Question: which of 12 crystals that contain selenium has a density of 6.318 g/cm³, within 0.200 g/cm³? The density is calculated with LDA in the unnamed plane-wave code, one candidate at a time.

For all candidates the mean atomic mass is available in advance, as listed below.

```
candidate    structure  mean atomic mass (u)
HgCdSe2            R3m                117.74
SnSe         rock salt                 98.84
Ta2Se           P4/nmm                146.96
ZnSe             I-4m2                 72.18
InSe          P6_3/mmc                 96.90
LaSe         rock salt                108.94
TaSe2        CdI2 type                112.96
PbSe         rock salt                143.09
SnSe              P4mm                 98.84
Na3HSe           Pm-3m                 29.79
Pb2TeSe           R-3m                155.24
MgSe       zinc blende                 51.64
```

Earlier results for crystals that contain selenium show that those with a higher mean atomic mass mostly have a higher density. This guides the choice of candidates.

Run 1: MgSe, density 3.389 g/cm³.

This is too low, so a crystal with a higher mean atomic mass is next: InSe, with a mean atomic mass of 96.90 u. It gives 5.740 g/cm³.

A straight line through the previous two results gives a mean atomic mass of about 108.03 u for the target. Next is LaSe (108.94 u), the nearest remaining, with 6.775 g/cm³.

This is too high, so a crystal with a lower mean atomic mass is next: SnSe (rock salt), with a mean atomic mass of 98.84 u. It gives 6.414 g/cm³.

This meets the target within the tolerance, and the search among the crystals ends here.